Search over biaxial strain in the (001) plane for a target minimum direct gap in MgNb2O6 (P4_2/mnm)

For MgNb2O6 (P4_2/mnm), we searched for the biaxial strain in the (001) plane at which the minimum direct gap equals 2.424 eV to within 0.007 eV, using PBEsol as implemented in Quantum ESPRESSO 7.5. Runs could be performed only at -1.5, -1, -0.5 and 0 %.

A first run at -0.5 % gives 2.331 eV. The value is below the target. Since one run alone cannot tell us which way to go, we tried -1.5 % next and obtained 2.425 eV. This is within the tolerance of the target, and the search ends here.